Goal: find the biaxial strain in the (110) plane at which Na2Se (antifluorite) has a strain normal to the plane of 1.286 %, within 0.100 %. We use PET-OMat-S calculations in UPET 0.3.1. The data set covers -2, -1, +1 and +2 % and no other settings.

The search begins at -1 %, with a result of 0.738 %. The value so far is too low. Since a crystal that is stretched in a plane usually gets thinner across it, the next run uses -2 %. It gives 1.343 %. The target is met within the tolerance. The search ends after two runs.